# Selecting from crystals of space group R3m by Fermi velocity

Sought here is a crystal among 8 crystals of space group R3m with a Fermi velocity of 3.890 ×10⁵ m/s, within 0.040 ×10⁵ m/s. Values come from PBE in GPAW, one candidate at a time. Geometries come from an earlier relaxation with r2SCAN. Each candidate's mean atomic mass is known in advance and listed below.

| candidate | mean atomic mass (u) |
|---|---|
| TiVCN | 31.2 |
| ZnGeAs2 | 72.0 |
| InBSb2 | 92.3 |
| ZrHfCN | 73.9 |
| TiNbSiC | 45.2 |
| TaNbSiC | 78.5 |
| HfVCN | 63.9 |
| NbVSiC | 46.0 |

The choice is guided by earlier results for crystals of space group R3m: where the mean atomic mass is higher, the Fermi velocity is mostly higher too.

A first calculation, for TaNbSiC, returns 4.812 ×10⁵ m/s.

With the value too high, HfVCN is tried next for its lower mean atomic mass of 63.9 u. Result: 3.919 ×10⁵ m/s.

With a result matching 3.890 ×10⁵ m/s, this crystal is the one looked for. It took two runs.